The minimum direct gap across crystals that contain fluorine: finding a match

Here the question is which crystal among 12 crystals that contain fluorine reaches a minimum direct gap of 8.869 eV, within 0.100 eV. We calculate the minimum direct gap candidate by candidate with HSE06@PBE in GPAW 26.7.0. The structures entering these calculations come from an earlier relaxation with PBE. The following table shows the known mean atomic mass of all candidates.

```
candidate  structure  mean atomic mass (u)
Na2BrF        P4/mmm                    36
KNaF2           R-3m                    25
Cs3RbF4         Cmmm                    70
Rb2ClF          Pma2                    56
RbKCa2F6       Fm-3m                    32
Ca2MgF6        P-3m1                    24
InTlBi2F8         Cm                    74
AlF3            R-3c                    21
CsSbF6           R-3                    46
PbF2            Pnma                    82
KBe2BO3F2        R32                    17
Cs2SnF6        P-3m1                    55
```

We can guide the search with a trend seen in earlier results for crystals that contain fluorine: where the mean atomic mass is higher, the minimum direct gap is mostly smaller.

Our first choice is Cs3RbF4. Its minimum direct gap is 7.226 eV. Too low. A crystal with a lower mean atomic mass should bring us closer, so we try CsSbF6 with 46 u, which gives 7.380 eV. The result lies below the target. Following the rule of thumb, we pick a crystal whose mean atomic mass is lower, namely Ca2MgF6 (24 u), and obtain 8.911 eV. That makes this crystal the one sought, and no further candidates need to be checked.